The question is at which share of P replaced by As the lattice parameter c of AlB2SbP2 (P3m1) reaches 9.0899 Å, within 0.0100 Å. This can be answered with calculations using r2SCAN in the unnamed code. Only the following settings can be run: 0, 25, 50, 75 and 100 %.

Starting at 25 %, the calculation gives 9.0252 Å.

Since the result is too low and a single run cannot tell the direction, I checked 50 % as well. The result there is 9.0939 Å.

That falls within the tolerance around the target, which ends the search.